The question was which of 13 mercury-doped crystals had a change in volume per atom of 3.48 %, within 0.20 %. It was answered by PBEsol calculations in VASP, one candidate after another. The distance to the site's neighbours of each candidate was known from earlier calculations and is listed below.

| candidate | crystal structure | defect | mean distance to neighbours (Å) |
|---|---|---|---|
| AlBSb2 | R3m | Hg-doped, cell of 28 atoms | 2.687 |
| AlIn2As3 | Imm2 | Hg-doped, cell of 30 atoms | 2.610 |
| ScAlInN3 | P3m1 | Hg-doped, cell of 36 atoms | 2.235 |
| AlIn2SbAs2 | P3m1 | Hg-doped, cell of 24 atoms | 2.725 |
| Al2PN | P3m1 | Hg-doped, −0.5% biaxial strain in the (0001) plane, cell of 36 atoms | 2.429 |
| AgInTe2 | R-3m | Hg-doped, cell of 28 atoms | 3.033 |
| MgAlInO4 | R3m | Hg-doped, cell of 28 atoms | 2.156 |
| Zn2Al3 | Immm | Hg-doped, cell of 35 atoms | 2.881 |
| Rb2KAlF6 | Fm-3m | Hg-doped, cell of 40 atoms | 2.514 |
| Zn2Cd2SeS3 | P3m1 | Hg-doped, cell of 32 atoms | 2.553 |
| Al6GaSbP6 | R3m | Hg-doped, cell of 42 atoms | 2.635 |
| AlBiO3 | R3c | Hg-doped, cell of 40 atoms | 2.319 |
| Al4C3 | R-3m | Hg-doped, cell of 28 atoms | 2.246 |

The choice of the next candidate was guided by earlier results for mercury-doped crystals: in these, a larger distance to the site's neighbours was mostly found together with a smaller change in volume per atom.

1. Hg-doped AlBSb2 was taken as the first candidate. Its change in volume per atom was 0.06 %.
2. This was too low, so a crystal with a smaller distance to the site's neighbours came next: Hg-doped MgAlInO4, with a distance to the site's neighbours of 2.156 Å. It gave 4.50 %.
3. A straight line through the last two results put the target at a distance to the site's neighbours of about 2.278 Å. Of the crystals left, Hg-doped Al4C3 came nearest (2.246 Å), and it gave 3.41 %.

With this, the crystal matching 3.48 % had been found, after three runs.